Among 9 crystals that contain nitrogen, we looked for a band gap of 0.829 eV, within 0.060 eV. The band gap was computed with WC in FLEUR for one candidate at a time. The structures used here had been relaxed with r2SCAN. For each candidate, the table gives the known mean atomic mass.

```
candidate  structure  mean atomic mass (u)
AlIn2N3         P3m1                 49.77
ScAlN2          Pmmn                 24.99
InAlN2         P-6m2                 42.45
Al3InN4         P3m1                 31.47
TiMoN2          Imm2                 42.96
TaW2N3          Amm2                 98.44
BN         rock salt                 12.41
YAlN2           C2/m                 35.98
GaN         wurtzite                 41.87
```

We guided the choice by a trend seen in earlier results for crystals that contain nitrogen. Those with a higher mean atomic mass mostly show a smaller band gap. BN was calculated first. It gives 1.216 eV. To lower the result, we chose ScAlN2, whose mean atomic mass is higher (24.99 u). This gives 0.802 eV. The result lies within the tolerance. This crystal is the one sought for a target of 0.829 eV, found after two runs.